The task was to identify which of 11 crystals of space group C2 has a band gap of 0.92 eV within 0.10 eV. The band gap was computed successively for individual candidates with HSE06 in VASP. Structural relaxation had been carried out beforehand using PBE.

The known values of the mean atomic mass for the candidates are given in the following table.

```
candidate	mean atomic mass (u)
Si3SnS8	38.3
CoCu2SnSe4	77.6
NaGaP2S7	34.5
Cs2BiAsO4	76.7
In2AgAuI2N2	102.0
GeCO4	24.8
Ga2AsP	61.3
LaScSi2O7	32.0
Pb4Te2SeS	149.4
Cs2BiSbO4	82.6
Cs2BiPO4	71.2
```

Earlier results for crystals of space group C2 show that those with a higher mean atomic mass mostly have a smaller band gap. This trend was used to guide the choice among the candidates.

1. For Ga2AsP, the first candidate, the calculation yields 1.76 eV.
2. To lower the result, we selected a crystal with a higher mean atomic mass: CoCu2SnSe4, at 77.6 u. Its calculation yields 0.86 eV.

As this value matches the target within the tolerance, the search ends with this crystal, after two runs in total.